Finding a crystal with a given degree of spin polarisation near the Fermi level among crystals that contain iodine

The question is this. Which of 12 crystals that contain iodine has a degree of spin polarisation near the Fermi level of 93.4 %, within 3.0 %? The degree of spin polarisation near the Fermi level is calculated for one candidate at a time, with PBEsol in VASP 6.6.1. Earlier calculations give the mean nearest-neighbour distance for every candidate. The following table lists them.

| candidate | structure | mean nearest-neighbour distance (Å) |
|---|---|---|
| CsTiICl2 | P4/mmm | 2.8068 |
| Ce2AsICl2 | P4mm | 2.9673 |
| MnGaSe2I | P2/m | 2.5705 |
| MnNiSbI | P3m1 | 2.6294 |
| Fe2AsI | R3m | 2.4375 |
| Fe2PI | R-3m | 2.3689 |
| Mn3Sn2IN | R3m | 2.1743 |
| FeNiSbI | P3m1 | 2.5661 |
| KTiPI | R3m | 2.7639 |
| FeBiI | Pmn2_1 | 2.6147 |
| Co3Sn2IN | R3m | 2.1124 |
| Mn2PI | P3m1 | 2.3959 |

We draw on earlier results for crystals that contain iodine. In these, a larger mean nearest-neighbour distance usually comes with a higher degree of spin polarisation near the Fermi level. The search is guided accordingly. First, Fe2AsI is calculated. Its degree of spin polarisation near the Fermi level is 9.8 %. Too low. We move to a larger mean nearest-neighbour distance and select Ce2AsICl2, with 2.9673 Å. There the value is 96.2 %. With this result the target is met. The search ends here.